We sought the share of Nb replaced by Ta at which the density of Nb (Fd-3m) reaches 12.30 g/cm³, within 0.40 g/cm³, using MACE-MPA-0 calculations in MACE 0.3.16. Runs are available at 0, 16.7, 50, 83.3 and 100 % and at no other settings.

Starting at 16.7 %, we obtain 9.47 g/cm³. As the result lies below the target and one point alone does not show which way to proceed, we tried 83.3 % next, obtaining 14.70 g/cm³. A linear estimate based on the last two points places the target near 53 %. We therefore ran at 50 %, the closest setting available, and obtained 12.15 g/cm³. With the target of 12.30 g/cm³ now matched within the tolerance, the search ends after three runs.

The runs discussed in this section are tabulated below in order of execution.

```
share replaced (%)  density (g/cm³)
16.7                           9.47
83.3                          14.70
50                            12.15
```